At which biaxial strain in the (010) plane does Ga8GeSnO16 (P-1) have a density of 5.789 g/cm³, within 0.007 g/cm³? Calculations with PBEsol in Quantum ESPRESSO provide the answer. Runs exist for -3, -2, -1 and 0 % and for no other settings, so the question has to be answered on this grid.

The first run, at 0 %, gives 5.697 g/cm³. Our current result is too low. We know from physics that stretching a crystal usually lowers its density. This points to −2 % as the next setting, and the calculation gives 5.784 g/cm³. Since this lies within the tolerance, no further runs are needed. In total the search took two runs.